**Finding the pressure that gives W2MoS9 (Cmmm) a chosen density**

Our target is a density of 3.95 g/cm³ for W2MoS9 (Cmmm), with a tolerance of 0.02 g/cm³. The setting we vary is the pressure, and each run uses MACE-MPA-0 in MACE 0.3.16. Only the settings 0, 1, 2, 3 and 4 GPa can be used for runs.

A first run at 0 GPa yields 3.87 g/cm³. So far the result is too low, and pressure raises the density. The search therefore moves to 2 GPa, on the side that corrects this, and obtains 4.03 g/cm³. The linear estimate from the last two runs is about 1.0 GPa, so the next run is at 1 GPa, the nearest available setting. It gives 3.95 g/cm³. With that, the target is reached within the tolerance and the workflow stops.

All runs described so far are summarized below, listed in the order they were performed.

| pressure (GPa) | density (g/cm³) |
|---|---|
| 0 | 3.87 |
| 2 | 4.03 |
| 1 | 3.95 |